The question is at which biaxial strain in the (001) plane the maximum zone-centre phonon frequency without LO shift of Na2S (antifluorite) reaches 193.1 cm⁻¹, within 1.0 cm⁻¹. We answer it with PBE calculations in GPAW 26.7.0. For this question, the choice is limited to -1.6, -0.8, 0, +0.8 and +1.6 %, since those are the only settings at which runs are possible.

We start at 0 %. This gives 197.9 cm⁻¹. Since the value is too high and one run says nothing about direction, we add a run at +1.6 %, which yields 189.3 cm⁻¹. A straight line through the last two runs reaches the target at about +0.89 %. The nearest available setting is +0.8 %, which gives 193.7 cm⁻¹. That meets the target within the tolerance, which ends the search after three runs.

For reference, every run is collected in the following table in the order it was carried out.

```json
[
  {"strain (%)": 0, "max. phonon at Γ, no LO shift (cm⁻¹)": 197.9},
  {"strain (%)": 1.6, "max. phonon at Γ, no LO shift (cm⁻¹)": 189.3},
  {"strain (%)": 0.8, "max. phonon at Γ, no LO shift (cm⁻¹)": 193.7}
]
```